Goal: find a crystal among 8 crystals of space group P-4m2 with a cohesive energy of 1.958 eV/atom ± 0.060 eV/atom. Each candidate gets its own r2SCAN run in VASP 6.6.1. Here is the known mean atomic mass for every candidate:

| candidate | mean atomic mass (u) |
|---|---|
| CaZnO2 | 34.36 |
| In2AsP | 83.88 |
| MgZnO2 | 30.42 |
| GaAgSe2 | 83.88 |
| HgZnTe2 | 130.29 |
| ZnCdO2 | 52.45 |
| InAlN2 | 42.45 |
| AlAgSe2 | 73.20 |

Earlier results for crystals of space group P-4m2 show that those with a higher mean atomic mass mostly have a lower cohesive energy. That guides which candidate to try.

1. Candidate 1 is In2AsP, with a cohesive energy of 3.149 eV/atom.
2. The result is above the target, so the next candidate should have a higher mean atomic mass. HgZnTe2 has 130.29 u and comes out at 1.993 eV/atom.

This result fits, so this crystal is the answer and the search ends.